The question addressed here is at which biaxial strain in the (010) plane the mean nearest-neighbour distance of RhRu (P2/m) comes to 2.637 Å, allowing a deviation of 0.001 Å. Calculations with PET-OMAD-S, run in UPET, are used to answer it. The settings available for runs are 0, +0.75, +1.5 and +2.25 %, and each run uses exactly one of them.

The search begins at 0 %, where the result is 2.613 Å. The result up to here was too low. Given that stretching a crystal usually moves its atoms apart, the appropriate next setting was +0.75 %, and it gave 2.625 Å. A linear estimate from the last two runs places the target near +1.50 %, so the next run is made at the nearest available setting, +1.5 %. It yields 2.637 Å. This meets the target of 2.637 Å within the tolerance, and the search stopped after three runs in total.